Here the goal is a mean nearest-neighbour distance of 2.0640 Å for FeRuBi2O6 (R3), to within 0.0008 Å, by adjusting the shear strain between [1-100] and [0001]. I did the calculations with PBEsol in VASP. Runs are only possible at 0, +2.25, +4.5 and +6.75 %, so I'll stick to those.

My first run was at 0 %, which gives 2.0690 Å. With the first run placed at one end of the range of settings and its result too high, all remaining candidates lie on a single side. Among them, +4.5 % comes next, and it gives 2.0618 Å. The straight line through the last two results hits the target around +3.1 %. The closest setting is +2.25 %, and that gives 2.0657 Å. The target of 2.0640 Å lies between the results for +2.25 % and +4.5 %, which are neighbouring settings, but neither result is within the tolerance. The closer one is +2.25 %, with 2.0657 Å. A straight line between the two results reaches the target at about +3.2 %.